### Search over biaxial strain in the (010) plane for a wanted minimum direct gap of Mg2SiGeN4 (Pc)

Runs with PBEsol in GPAW 26.7.0 were made to find the biaxial strain in the (010) plane at which Mg2SiGeN4 (Pc) had a minimum direct gap of 3.679 eV, within 0.009 eV. The workflow allowed runs at -0.75, 0, +0.75 and +1.5 % and at no other settings.

A first calculation was made at 0 %. The result was 3.650 eV. The result was too low. With only one point, the direction was unknown, so +1.5 % was tried next, and it gave 3.511 eV. The previous step moved away from the target, so the search turned to −0.75 %, on the other side. This gave 3.682 eV. This value was accepted as within the tolerance, which ended the search. Interpolating between the runs, exactly 3.679 eV would have been reached at about −0.680 %.